HfTi3N4 (P4/mmm): vary biaxial strain in the (100) plane until the mean nearest-neighbour distance is 2.1334 Å (tolerance 0.0040 Å). Calculated with PBE using VASP. Runs are available only at -1.5, 0, +1.5 and +3 %.

Initial setting 0 %, result 2.1056 Å.

Value so far is too low. Since stretching a crystal usually moves its atoms apart, the next setting is +1.5 %, which gives 2.1252 Å.

The last step helped but did not reach the target, so +3 % is next. It gives 2.1439 Å.

The two neighbouring settings +1.5 % and +3 % bracket the target of 2.1334 Å, yet both results are outside the tolerance, so the search stops here. Nearest result: 2.1252 Å, for +1.5 %. Linear estimate of where the target would be reached: +2.2 %.